# Finding the share of Ba replaced by Sr that gives Ba5Ta2Nb2O15 (P-3m1) a chosen effective hole mass

Here the task is to find the share of Ba replaced by Sr that brings the effective hole mass of Ba5Ta2Nb2O15 (P-3m1) to 1.54 mₑ, with a tolerance of 0.01 mₑ. The runs are done with r2SCAN in the unnamed code. My calculations are limited to the following settings: 40, 60, 80 and 100 %.

To start, I take 100 % and get 1.44 mₑ. My first run used a setting at one end of the range, and the value came out too low. That leaves settings on one side only, so I try 60 % next, which gives 1.49 mₑ.

That moved in the right direction, though not far enough. The next run is at 40 %, further on, and gives 1.53 mₑ. The result lies within the tolerance of the target, so I am done after three runs.